Among 11 crystals of space group Fm-3m, one with a heat capacity at 300 K of 25.0 J/(K·mol of atoms), within 0.2 J/(K·mol of atoms), was sought. Each candidate was calculated in turn with PET-OMAD-S in UPET 0.3.1. Earlier calculations had already given the mean nearest-neighbour distance for every candidate, as shown in the following table.

| candidate | mean nearest-neighbour distance (Å) |
|---|---|
| Sc6In2CN | 2.41 |
| Ba2HfTiO6 | 2.17 |
| Ta3V | 2.78 |
| Cs2InAgCl6 | 2.77 |
| VMo3 | 2.67 |
| Ta3Au | 2.82 |
| Cs2NaScF6 | 2.28 |
| Mg2FeH6 | 1.70 |
| VCr3 | 2.46 |
| VW3 | 2.69 |
| Pd6SnPb | 2.83 |

For crystals of space group Fm-3m, earlier results indicated that the heat capacity at 300 K is mostly higher where the mean nearest-neighbour distance is larger. This was used to pick candidates. First, Ba2HfTiO6 was calculated, giving 21.1 J/(K·mol of atoms). The value fell short of the target, so the search moved to a larger mean nearest-neighbour distance, taking VCr3 (2.46 Å). It gave 22.4 J/(K·mol of atoms). Since the value was too low, VMo3 was calculated next, as its mean nearest-neighbour distance of 2.67 Å was larger. The result was 23.1 J/(K·mol of atoms). This was too low, so a crystal with a larger mean nearest-neighbour distance came next: Pd6SnPb, with a mean nearest-neighbour distance of 2.83 Å. It gave 25.0 J/(K·mol of atoms). With this, the crystal matching 25.0 J/(K·mol of atoms) had been found, after four runs.